# The pressure needed for a target c-axis Drude plasma energy in In (I4/mmm)

This search looks for the pressure at which the c-axis Drude plasma energy of In (I4/mmm) hits 10.53 eV to within 0.01 eV, using PBEsol as implemented in the unnamed code. Calculations can be done at 0, 0.5, 1 and 1.5 GPa, and at no other setting.

Starting point: 0 GPa, which gives 10.37 eV. Because the first run already used an extreme setting and its value was too low, the search can only move in one direction. We tried 0.5 GPa next, which gives 10.45 eV. From the last two runs, a straight line predicts the target at roughly 1.00 GPa. The nearest setting on offer is 1 GPa. It yields 10.53 eV. That meets the target of 10.53 eV within the tolerance, so no further runs are needed.